We determine the strain along [001] under uniaxial stress at which the minimum optical phonon frequency of TiSi (Cmmm) reaches 134 cm⁻¹ within 1 cm⁻¹, using PBE calculations in CP2K. The accessible settings are limited to -3.6, -2.4, -1.2 and 0 %.

The first run, at 0 %, gives 127 cm⁻¹.

With the first run at an extreme setting falling short of the target, the search continues only toward the remaining side. At -1.2 %, the value is 131 cm⁻¹.

Linear estimation from the last two points suggests about -2.1 %, so -2.4 % is run next, yielding 134 cm⁻¹.

This value is within the tolerance, and the search stops here after three runs.